**Finding the pressure that gives ZrTiSi2 (Pmmm) a target Fermi velocity**

Which pressure brings the Fermi velocity of ZrTiSi2 (Pmmm) to 4.92 ×10⁵ m/s, within 0.04 ×10⁵ m/s? Calculations with PBE in SIESTA can answer this. It should be said that the calculations are restricted to 0, 3, 6, 9 and 12 GPa.

At 9 GPa, the calculation gives 5.03 ×10⁵ m/s. That is too high, and a single run does not show which way to go, so the next run was at 12 GPa. It gave 5.17 ×10⁵ m/s. Linearly, the target would be reached at about 6.6 GPa. The nearest setting available is 6 GPa, and it yields 4.82 ×10⁵ m/s. The search ends without a suitable setting. The target of 4.92 ×10⁵ m/s lies between the results for 6 GPa and 9 GPa, which are neighbouring settings, but neither result falls within the tolerance. The closer of the two is 6 GPa, with 4.82 ×10⁵ m/s. A linear interpolation between the two results reaches the target at roughly 7.4 GPa.